Which of 10 crystals of space group Immm has a maximum zone-centre phonon frequency without LO shift of 721.8 cm⁻¹, within 30.0 cm⁻¹? I calculate the maximum zone-centre phonon frequency without LO shift with PBEsol in VASP 6.6.1, one candidate at a time. As a guide, here is the known mean atomic mass of each candidate.

| candidate | mean atomic mass (u) |
|---|---|
| Sc3Al2N5 | 26 |
| Al2BN3 | 18 |
| KNi2Sb2P2 | 66 |
| KIn2Cl3 | 63 |
| Si2SnCO8 | 26 |
| Ag5I2Cl3 | 90 |
| Sc4InN5 | 36 |
| TiTa2C3 | 74 |
| BaS2 | 67 |
| K2MgO2 | 27 |

Earlier results on crystals of space group Immm link a higher mean atomic mass to a lower maximum zone-centre phonon frequency without LO shift in most cases, and I rely on that when picking candidates.

My first calculation is for Ag5I2Cl3, and it gives 174.2 cm⁻¹.

Since the value is too low, I choose a crystal with a lower mean atomic mass, namely Sc4InN5 at 36 u. Its result is 620.5 cm⁻¹.

The value falls short of the target, so I move to Sc3Al2N5, whose mean atomic mass of 26 u is lower. The calculation gives 704.2 cm⁻¹.

This candidate is the one I wanted, found after three runs.